### Searching crystals of space group Amm2 that contain oxygen for a target effective hole mass

We screened 8 crystals of space group Amm2 that contain oxygen for an effective hole mass of 1.463 mₑ, within 0.040 mₑ, by calculating one candidate at a time with SCAN in VASP 6.6.1. Structural relaxation had been performed beforehand with r2SCAN. Values of the minimum direct gap from earlier calculations were available for all candidates and are given below.

```
candidate  minimum direct gap (eV)
KLaHf2O6                       4.3
ZrTiGe2O6                      2.8
ZrHfGe2O6                      3.3
KYHf2O6                        4.9
KHf2BiO6                       4.3
ZrSiGe2O6                      3.5
KScHf2O6                       4.1
ZrHfSi2O8                      3.7
```

Candidates were chosen according to earlier findings for crystals of space group Amm2 that contain oxygen, in which a larger minimum direct gap mostly accompanied a larger effective hole mass.

1. The calculation for KHf2BiO6, the first candidate, yielded 1.769 mₑ.
2. This result was too high, so a crystal with a smaller minimum direct gap was taken next: KScHf2O6, with 4.1 eV, gave 1.762 mₑ.
3. The result exceeded the target, so a candidate with a smaller minimum direct gap was calculated next. For ZrHfSi2O8, with 3.7 eV, the result was 1.485 mₑ.

This crystal was therefore identified as the one sought, and the search ended after three runs.